The pressure is sought at which Pt (fcc) has a lattice parameter a of 3.849 Å, within 0.003 Å, using calculations with AM05 in Quantum ESPRESSO 7.5. Runs could be performed at 0, 5, 10 and 15 GPa and at no other settings.

The search starts at 5 GPa, which gives 3.887 Å. The value so far is too high. Since pressure usually shortens the lattice parameters, the next setting is 15 GPa, which gives 3.849 Å. The result meets the target of 3.849 Å within the tolerance, so the search stops here.